Which of the crystals of space group Amm2 has the effective electron mass we want

Take 10 crystals of space group Amm2. We're looking for an effective electron mass of 0.20 mₑ, to within 0.01 mₑ. We compute one candidate at a time, with LDA in CP2K.

Each candidate has a known band gap from earlier calculations. They are listed below.

```
candidate     band gap (eV)
Sc2AlGaAs4             0.40
ZnCdSn4O10             0.79
GeSnO3                 1.27
SnPbO3                 1.11
InB5P3N3               0.30
Mg4TeS3                1.44
AlB5P3N3               0.41
Al4As3P                1.33
GaB5P3N3               0.40
Rb2CaSnBrCl5           2.50
```

Earlier results for crystals of space group Amm2 show a pattern. Those with a larger band gap mostly have a larger effective electron mass. We use that to pick the next candidate. The first run is GeSnO3, and it gives 0.38 mₑ. The value is too high, so we move to a smaller band gap. We take AlB5P3N3 (0.41 eV) and get 0.16 mₑ. That's below the target. We go for a larger band gap: ZnCdSn4O10, with 0.79 eV. Result: 0.20 mₑ. That is close enough to 0.20 mₑ. We are done after three runs.